Using HSE06@PBE in GPAW 26.7.0, we searched for the thickness of a film with (100) faces that brings the electron affinity of Al2O3 (C2/m) to 2.344 eV, with a tolerance of 0.010 eV. Structural relaxation had already been carried out with PBEsol before these values were calculated. Only the settings 5.7, 11.5, 17.2 and 22.9 Å were available for runs, and no values between them have been computed.

The first run, at 17.2 Å, gave 2.098 eV. Since the value was below the target and one run alone gave no indication of direction, we tried 11.5 Å next and obtained 2.153 eV. That step was in the right direction but fell short, and going on to 5.7 Å gave 2.337 eV. This lies within the tolerance, so the search ended here after three runs.